For Si3Ge4Sn (Pmm2) we seek the biaxial strain in the (001) plane that brings its volume per atom to 24.30 Å³, allowing a tolerance of 0.03 Å³. The calculations are run with GFN1-xTB in tblite. The calculations can be carried out only at the following settings: -1, 0, +1 and +2 %.

A first calculation at 0 % yields 24.11 Å³. As the current value is too low and stretching a crystal usually gives it more volume, the search moves to +2 %. This gives 24.52 Å³. A linear estimate from the last two runs puts the target at roughly +0.9 %. The nearest setting we can use is +1 %, and there the result is 24.32 Å³. This meets the target of 24.30 Å³ within the tolerance, and the search ends after three runs.

For reference, the following table gathers every run made in this exercise, in the order performed.

```
strain (%)	volume per atom (Å³)
0	24.11
2	24.52
1	24.32
```